The question is at which pressure the Fermi velocity of LiZnAuSn (F-43m) reaches 11.439 ×10⁵ m/s, within 0.006 ×10⁵ m/s. Calculations with r2SCAN in VASP answer it. Runs are available only at 0, 1.5, 3, 4.5 and 6 GPa.

Run one is at 0 GPa and gives 11.345 ×10⁵ m/s. The starting setting was the most extreme one available. Its value fell short of the target. Settings on the far side do not exist, so the search moved the other way. With 3 GPa, the value is 11.411 ×10⁵ m/s. A straight line through the last two results meets the target near 4.3 GPa. The run at 4.5 GPa gives 11.439 ×10⁵ m/s. This is within the tolerance of the target, so the search stops.